Finding the strain along [11-20] under uniaxial stress that gives InP (wurtzite) a target minimum direct gap

The goal is the strain along [11-20] under uniaxial stress that brings the minimum direct gap of InP (wurtzite) to 1.74 eV, within 0.01 eV. We calculate with TASK in VASP. The crystal structures come from an earlier relaxation with HSE06. The data set contains runs at -2.4, -1.6, -0.8 and 0 % only.

The search begins at 0 %, which gives 1.84 eV. A value that is too high at the outermost setting leaves only one direction open. The search therefore tries -0.8 % next and obtains 1.81 eV.

A linear estimate from the last two runs puts the target near -2.67 %. We run at -2.4 %, the closest setting available, and obtain 1.74 eV. The result is close enough to the target, and no further run is needed.